To find the biaxial strain in the (001) plane that gives In5BiSb4 (Imm2) a strain normal to the plane of -1.734 % within 0.200 %, I ran a series of PBEsol calculations with VASP. Only a fixed set of settings could be run, namely -1.5, -0.75, +0.75 and +1.5 %.

My first calculation was made at -1.5 % and gave 1.667 %.

It is known that a crystal that is stretched in a plane usually gets thinner across it. Because the current value was too high, this pointed to +0.75 % as the next setting, and the run there gave -0.877 %.

According to a linear estimate, the target lies at about +1.51 %. The run at +1.5 %, as close to this as the settings allow, gave -1.730 %.

The result meets the target of -1.734 % within the tolerance, which ended the search after three runs.